The aim is to find the pressure at which the lattice parameter a of Sc2GaInO6 (P-6m2) reaches 3.3869 Å, to within 0.0010 Å. This is answered with PBEsol calculations in Quantum ESPRESSO. The available runs are restricted to 0, 1.5, 3 and 6 GPa.

At 0 GPa, the starting point, the result is 3.4019 Å. The value so far is too high. Since pressure usually shortens the lattice parameters, the next setting lies on the side this indicates, and 1.5 GPa gives 3.3941 Å.

The last two points, joined by a straight line, meet the target at around 2.9 GPa. Taking the nearest available setting, 3 GPa, the result is 3.3866 Å. With this the target of 3.3869 Å is met to within tolerance, and no further runs are needed.